Aim: find the strain along [1-100] under uniaxial stress at which Cd6TeSe2S3 (P31m) has a transverse strain of 0.56 % (tolerance 0.10 %). Method: PET-OMAD-S, run in UPET 0.3.1. Only -3, -1.5, +1.5 and +3 % can be run, and nothing else is available.

Began at +1.5 % and got -0.55 %. -1.5 % next, because the value is too low and a crystal that is stretched in one direction usually shrinks across it. Result: 0.53 %. This is close enough to 0.56 %, so the search ends here, after two runs.